Adjusting the biaxial strain in the (0001) plane to give Y2O3 (R-3c) a chosen density

For Y2O3 (R-3c), the task is to find the biaxial strain in the (0001) plane at which the density comes to 5.32 g/cm³, give or take 0.01 g/cm³. The runs were done with PBEsol in SIESTA. Keep in mind that we can only run the calculations at -1.5, -0.75, 0, +0.75 and +1.5 %, so the answer has to be one of those settings.

I started at +1.5 %, which gives 5.17 g/cm³. The current result is too low, and stretching a crystal usually lowers its density. Putting those two together, the next setting to try was +0.75 %. It gave 5.21 g/cm³. Drawing a straight line through the last two results puts the target at roughly −1.31 %. The closest setting I could use is −1.5 %, and it gives 5.32 g/cm³. At −1.5 % the result is 5.32 g/cm³, which is within range of 5.32 g/cm³. So the search ends here, after three runs.